**Control of the minimum direct gap of GaN (wurtzite) through the biaxial strain in the (0001) plane**

This section determines the biaxial strain in the (0001) plane at which GaN (wurtzite) has a minimum direct gap of 2.46 eV, to within 0.03 eV, using G0W0@PBE calculations in VASP 6.6.1. The geometry of each crystal comes from a prior relaxation with PBE. I could run the calculations only at the following settings: 0, +1, +2 and +3 %.

I began at 0 %, which gave 2.82 eV.

At the extreme setting used first, the result came out too high. This left settings on one side only, and the following run, at +2 %, gave 2.48 eV.

With this value inside the tolerance, I ended the search, having made two runs.